Here the task is to find, among 16 crystals that contain tungsten, a crystal with a formation energy of 0.553 eV/atom, within 0.100 eV/atom. The formation energy is calculated in the unnamed code with PBEsol, candidate by candidate. The table below lists the mean nearest-neighbour distance of each candidate, taken from calculations made earlier.

```
candidate,mean nearest-neighbour distance (Å)
AlWSe2S2 (Cmmm),2.3851
Co2AgW (P4/mmm),2.5669
RuWN (R3m),2.1360
Ta2RuW (P4/mmm),2.7484
AlWO4 (C2/m),1.8991
RuWO4 (Cmmm),1.9566
Hf4WSi5 (R-3m),2.6008
Mn2Co4WMoP4 (Pm),2.2592
WB4 (Immm),1.8707
WMoO6 (Amm2),1.7890
Co3Ni3W2 (Pmmm),2.4916
Cr5W2 (C2/m),2.4885
TiW7 (Pm-3),2.5839
TaAl6W (P4/mmm),2.7007
TiW3N4 (P-6m2),2.1370
NbW3 (Cu3Au type),2.8563
```

Earlier results for crystals that contain tungsten show that those with a larger mean nearest-neighbour distance mostly have a higher formation energy. This relation guides the choice among the candidates.

First, Co2AgW is calculated. Its formation energy comes out as 0.433 eV/atom. Too low a result calls for a larger mean nearest-neighbour distance. The choice falls on Hf4WSi5, whose mean nearest-neighbour distance is 2.6008 Å, and it gives -0.394 eV/atom. The result for Hf4WSi5 moved away from the target, against the rule of thumb, so the mean nearest-neighbour distance is not all that counts. The search goes on. Since the value is too low, NbW3 is chosen next for its larger mean nearest-neighbour distance of 2.8563 Å. It yields 0.505 eV/atom. This crystal meets the target, and the search ends after three runs.